**Search over thickness of a film with (110) faces for a target density of states near the Fermi level in Mo (bcc)**

At which thickness of a film with (110) faces does the density of states near the Fermi level of Mo (bcc) come to 1.052 states/eV per atom, within 0.010 states/eV per atom? Calculations with PBEsol in Quantum ESPRESSO are used to answer this. Only the settings 4.4, 6.6, 8.9 and 11.1 Å were available for the runs.

At 6.6 Å, the first run yields 0.997 states/eV per atom. The result lies below the target. To find out which way to move, the next run is made at 8.9 Å, which gives 0.937 states/eV per atom. That step was in the wrong direction. On the other side, at 4.4 Å, the result is 1.046 states/eV per atom. That result lies close enough to 1.052 states/eV per atom, so no further run is needed.